Which of 15 crystals that contain yttrium has a Debye temperature of 411.0 K, within 20.0 K? The candidates were calculated one at a time with PBEsol in the unnamed code to answer this. Earlier calculations give the mean nearest-neighbour distance of every candidate, and these values are collected in the following table.

| candidate | mean nearest-neighbour distance (Å) |
|---|---|
| Y2ScCuAg2O6 (C2) | 2.0148 |
| YSc2In2N5 (P-1) | 2.2615 |
| YPb3 (Cu3Au type) | 3.3991 |
| LuYAl2O6 (Imm2) | 1.9481 |
| YScCO (P6_3mc) | 2.1501 |
| YSc3InN5 (R3m) | 2.2719 |
| Y4CdAgHg2 (R-3m) | 3.1199 |
| Y3ZnN (Pm-3m) | 2.5523 |
| Y2Si2S7 (C2/m) | 2.2219 |
| Y3Zn2Pd (P4/mmm) | 3.0128 |
| YScGa2O6 (R3) | 2.0091 |
| YCd3 (Fm-3m) | 3.0515 |
| Y3InN4 (I4/mmm) | 2.3874 |
| Lu3YO6 (R3) | 2.1777 |
| Na3Y3Se2S4 (P-1) | 2.7745 |

Among crystals that contain yttrium, a larger mean nearest-neighbour distance has mostly gone along with a lower Debye temperature in earlier results, which served as a guide in this search.

Starting with YPb3, the calculation yields 119.6 K. Since the result lies below the target, the next candidate has a smaller mean nearest-neighbour distance. It is Y3ZnN, at 2.5523 Å, and it gives 402.8 K. After two runs, Y3ZnN is found to meet the target of 411.0 K, with 402.8 K.